# Share of Bi replaced by Sb and the density of BiBrO (P4/nmm)

The aim is to find the share of Bi replaced by Sb at which BiBrO (P4/nmm) has a density of 6.993 g/cm³ within 0.100 g/cm³, using LDA calculations in SIESTA. Runs are available only at 0, 25, 50, 75 and 100 %.

At 50 %, the starting point, the result is 7.478 g/cm³. Since the result lies above the target and the direction of change is not yet known, a second run follows at 0 %: 8.520 g/cm³. A linear estimate from the last two runs puts the target near 73 %. The closest setting available is 75 %, and it yields 6.945 g/cm³. The result matches the target of 6.993 g/cm³ within the tolerance, so the search stops after three runs.